We search for the pressure that brings the density of Na2Pb2I3Cl3 (P-4m2) to 3.68 g/cm³ within 0.02 g/cm³, using PBE in VASP. Runs are available at 0, 0.5, 1 and 2 GPa and at no other setting.

A first calculation at 2 GPa gives 4.06 g/cm³. The value so far is too high. Since pressure raises the density, the search moves to 0.5 GPa, which gives 3.79 g/cm³. Drawing a straight line through the last two results places the target near −0.11 GPa. We take 0 GPa, the nearest setting we can use, and obtain 3.68 g/cm³. With this the search reaches 3.68 g/cm³ within the tolerance and stops.